This section records a search among 11 crystals of space group P4/mmm that contain molybdenum for one with a maximum zone-centre phonon frequency without LO shift of 275.1 cm⁻¹, within 2.0 cm⁻¹. Each candidate was calculated in turn with HSE06 in the unnamed code.

Values of the bulk modulus from earlier calculations are available for all candidates. They are listed here.

| candidate | bulk modulus (GPa) |
|---|---|
| AlCu2Mo | 172 |
| Ti2NiMo | 172 |
| TaNb2Mo3 | 241 |
| TaW2Mo3 | 290 |
| TaMo7 | 279 |
| InMo3 | 176 |
| Rh2WMo | 318 |
| NbMoSi4 | 207 |
| Nb5WMo4 | 240 |
| NbVMo2 | 241 |
| Nb5Mo3 | 215 |

I relied on a trend seen in earlier results for crystals of space group P4/mmm that contain molybdenum: where the bulk modulus is higher, the maximum zone-centre phonon frequency without LO shift mostly falls.

The first candidate is InMo3, and its maximum zone-centre phonon frequency without LO shift comes out as 290.7 cm⁻¹. Since the result is too high, the next candidate has a higher bulk modulus. I chose NbMoSi4 (207 GPa), which gives 423.9 cm⁻¹. The result for NbMoSi4 moved away from the target, against the rule of thumb, so the bulk modulus is not all that counts. I continue the search. Since the result is too high, the next candidate has a higher bulk modulus. I chose Rh2WMo (318 GPa), which gives 229.0 cm⁻¹. The linear estimate from the last two results is a bulk modulus of about 292 GPa. Among the remaining crystals, TaW2Mo3 with 290 GPa is nearest, and its result is 276.1 cm⁻¹. This is the crystal sought, with a value that matches 275.1 cm⁻¹ within the tolerance.